### Finding the biaxial strain in the (11-20) plane that gives Zn2SiSnO6 (R3) a chosen minimum optical phonon frequency

For Zn2SiSnO6 (R3), I searched for the biaxial strain in the (11-20) plane that gives a minimum optical phonon frequency of 103.52 cm⁻¹ within 1.00 cm⁻¹, using calculations with PBEsol in the unnamed plane-wave code. Only 0, +1.2, +2.4 and +3.6 % could be used as settings in my runs.

I began with a run at 0 %, which gave 110.07 cm⁻¹.

Since I had started at one end of the range and the result was too high, I could only move in one direction. I chose +1.2 % next, and it gave 103.65 cm⁻¹.

Since this lies within the tolerance, I took it as the final result and stopped.